We sought, among 12 crystals of space group R3c, a crystal with a mean nearest-neighbour distance of 1.959 Å to within 0.040 Å. Candidates were calculated one after another with PBE using VASP.

For all candidates, the mean atomic mass is known in advance, as listed below.

```
candidate  mean atomic mass (u)
MnGeO3                    35.11
MgRuO3                    34.67
K3SbSe4                   69.37
CrAlO3                    25.39
HfZnO3                    58.37
VInO3                     42.75
ZrCdO3                    50.33
ZrMnO3                    38.83
NiBiO3                    63.13
K3SbTe4                   93.68
K3SbS4                    45.91
TlNiO3                    62.21
```

The choice of candidates was guided by earlier results for crystals of space group R3c, in which a higher mean atomic mass mostly goes with a larger mean nearest-neighbour distance.

The search started with K3SbTe4, whose mean nearest-neighbour distance comes out as 3.052 Å. To lower the result, we selected a crystal with a lower mean atomic mass: VInO3, at 42.75 u. Its calculation yields 2.032 Å. Linear estimation from the two most recent results points to a mean atomic mass of about 39.11 u. Among the remaining crystals, ZrMnO3, with 38.83 u, is closest and gave 2.070 Å. The result for ZrMnO3 runs counter to the rule of thumb, and the mean atomic mass therefore cannot be the only consideration. As the result exceeds the target, we turned to a crystal with a lower mean atomic mass, namely MgRuO3 (34.67 u), which yields 1.999 Å. The result lies within the tolerance, and this crystal is therefore the one sought.